The task is to find the share of Si replaced by Ge at which Si (diamond) has a volume per atom of 20.05 Å³, to within 0.10 Å³. The calculations use Tersoff in LAMMPS. Only the following settings are available for runs: 0, 25, 50, 87.5 and 100 %.

The first run, at 100 %, gives 22.63 Å³.

The result at the extreme setting exceeds the target, which leaves settings on a single side. Of these, 50 % is the next to run, and it returns 21.27 Å³.

A straight line through the last two runs reaches the target at about 5 %. The nearest available setting is 0 %, which gives 20.04 Å³.

The value falls within the tolerance, so no further runs are needed. In all, the search took three runs.